The question is at which pressure the volume per atom of ZrRuSi (P-62m) reaches 15.72 Å³, within 0.04 Å³. Calculations with MACE-MPA-0 in MACE are used to answer it. Calculations are available only at 0, 3, 6 and 12 GPa.

The first setting tried is 0 GPa. It gives 16.16 Å³.
So far the value is too high. The relevant fact is that pressure lowers the volume per atom. Accordingly, 3 GPa is tried next. Its result is 15.93 Å³.
Drawing a straight line through the two latest points places the target near 5.7 GPa. The run is made at 6 GPa, the nearest available setting, and gives 15.72 Å³.
This lies within the tolerance of the target, and the search ends.

All runs discussed so far are collected in the following table, in the order of their execution.

```
pressure (GPa)  volume per atom (Å³)
0                              16.16
3                              15.93
6                              15.72
```